Biaxial strain in the (001) plane needed for a target density of GaInAsP (P-4m2)

The question is at which biaxial strain in the (001) plane the density of GaInAsP (P-4m2) comes to 5.00 g/cm³, within 0.01 g/cm³. The runs use PBEsol in VASP. Runs are possible only at -0.75, 0, +0.75 and +1.5 %.

At 0 %, the first run gives 5.03 g/cm³.
The value so far is too high. Since stretching a crystal usually lowers its density, the next setting is +0.75 %. It gives 5.00 g/cm³.
This matches 5.00 g/cm³ within the tolerance. The search stops after two runs.